Matching a required band gap within crystals that contain gallium

Which of 16 crystals that contain gallium has a band gap of 0.5 eV, within 0.1 eV? The band gap is calculated with AM05 in SIESTA 5.4.2, one candidate at a time.

In the following table, the formation energy known from earlier calculations is shown for each candidate.

```
candidate            formation energy (eV/atom)
GaIn4As4P (I-4m2)                       −0.2415
LaGa3Pt (I4mm)                          −0.8279
Al2GaAsP2 (Cm)                          −0.4408
AlGa2P3 (Cm)                            −0.4341
AlGa3In4N8 (Pm)                         −0.4148
GaCu6Sb (Pmm2)                          −0.0060
Ga2CdO4 (I-4)                           −1.5680
GaBN2 (P-4m2)                           −0.7841
AlGa3O6 (R3)                            −2.1469
Al5GaSb2As4 (P1)                        −0.2918
Mg4GaInAg2S8 (Amm2)                     −0.8974
AlGa2SbAs2 (P1)                         −0.2696
Ga5AsP4 (R3m)                           −0.3856
Al2GaIn5Sb2P6 (Pm)                      −0.1842
AlGa3Bi3P (Cm)                          −0.0074
Rb2GaInSe4 (I-42m)                      −0.9977
```

Among crystals that contain gallium, those with a higher formation energy have mostly been found to have a smaller band gap. The choice is guided accordingly. The search is begun with Ga5AsP4, for which 1.3 eV is obtained. Too high a value calls for a higher formation energy, and GaCu6Sb, with −0.0060 eV/atom, is calculated next, yielding 0.0 eV. A straight line through the last two results puts the target at a formation energy of about −0.1520 eV/atom. Of the remaining candidates, Al2GaIn5Sb2P6 comes nearest (−0.1842 eV/atom) and gives 0.0 eV. As the value lies below the target, Al5GaSb2As4 is selected, having a lower formation energy of −0.2918 eV/atom. It gives 1.0 eV. The value exceeds the target. Next, GaIn4As4P is chosen for its higher formation energy (−0.2415 eV/atom), and 0.0 eV is obtained. Too low a value calls for a lower formation energy, and AlGa2SbAs2, with −0.2696 eV/atom, is calculated next, yielding 0.5 eV. The crystal looked for is thus identified, its result matching the target of 0.5 eV.